Which of the crystals that contain calcium comes closest to the wanted minimum direct gap

This search runs through 14 crystals that contain calcium to find a minimum direct gap of 4.23 eV, allowing 0.30 eV. Calculations with PBE+D3(BJ) in CP2K 2026.2 are done for one crystal at a time. The structures used here are those obtained by relaxation with PBEsol. For all candidates, the mean atomic mass is known in advance. The values are as follows.

| candidate | mean atomic mass (u) |
|---|---|
| Ca2As2O7 (C2/m) | 31.09 |
| SrCaF4 (P4/mmm) | 33.95 |
| CaLiGeHO4 (P2_1) | 23.08 |
| Ca2SnO4 (Pbam) | 37.55 |
| Ca3NCl3 (Pm-3m) | 34.37 |
| Ca6SbPN2 (P4/mmm) | 42.12 |
| Ca2SeS (R-3m) | 47.80 |
| CaLiSiHO4 (P2_1) | 17.51 |
| CaCd2Sb2 (P-3m1) | 101.68 |
| SrCa2F6 (I4/mmm) | 31.31 |
| CaLiSnHO4 (P2_1) | 28.84 |
| Ca3Sb2 (P-3m1) | 72.75 |
| Ca6AsPN2 (P4/mmm) | 37.44 |
| Ca2SiO4 (P2_1/c) | 24.61 |

The choice is guided by earlier results for crystals that contain calcium. In these, a higher mean atomic mass mostly accompanies a smaller minimum direct gap. For the first candidate, CaLiSnHO4, the calculated minimum direct gap is 2.92 eV. Since the value is too low, the search moves to a lower mean atomic mass. CaLiSiHO4, with 17.51 u, gives 5.34 eV. A straight line through the two most recent points reaches the target at a mean atomic mass of roughly 22.71 u. The nearest candidate left is CaLiGeHO4, at 23.08 u, and its result is 4.26 eV. This crystal is the one sought, and the search ends.